To determine at which biaxial strain in the (100) plane the density of NbP (I4_1md) comes to 6.82 g/cm³ (within 0.01 g/cm³), we performed a series of LDA calculations with SIESTA. Runs can be carried out only at -2.4, -1.6, -0.8 and 0 %, with no intermediate settings.

We began at 0 %, which yields 6.69 g/cm³. With the current value too low, the choice of the next setting follows from the fact that stretching a crystal usually lowers its density. Accordingly, −0.8 % is calculated next and yields 6.75 g/cm³. From a straight line through the last two points, the target should lie at roughly −1.73 %. The run at −1.6 %, the nearest setting available, yields 6.81 g/cm³. With this result inside the tolerance, the search stops, having taken three runs in total.